# Locating the strain along [111] under uniaxial stress at which ZnS (zinc blende) attains a given minimum direct gap

The task is to find the strain along [111] under uniaxial stress that brings the minimum direct gap of ZnS (zinc blende) to 2.052 eV within 0.006 eV. To this end, calculations were performed with PBEsol in VASP. Runs are possible at 0, +0.8, +1.6 and +2.4 % and at no other settings.

The initial run was made at 0 % and produced 2.087 eV. The first run used the setting at one end of the range, and its value came out too high. That leaves only the settings on one side, so +1.6 % is tried next. It gives 2.006 eV. A straight line through the last two runs reaches the target at about +0.69 %. The nearest available setting is +0.8 %, which gave 2.049 eV. This value agrees with the target of 2.052 eV within the tolerance, and the search ends here.